At what biaxial strain in the (010) plane does ZrO2 (P2_1/c) have a band gap of 3.58 eV, within 0.01 eV? LDA runs in VASP 6.6.1 are used to find out. The available settings are -2.25, -1.5, -0.75 and 0 %, and nothing in between can be run.

A first calculation at −1.5 % returns 3.66 eV.

Too high so far. With a single point the direction is unknown, so −0.75 % is tried next, giving 3.63 eV.

A straight line through the last two runs reaches the target near +0.50 %. The nearest available setting is 0 %, which gives 3.58 eV.

That is within the tolerance of the target, so the search ends.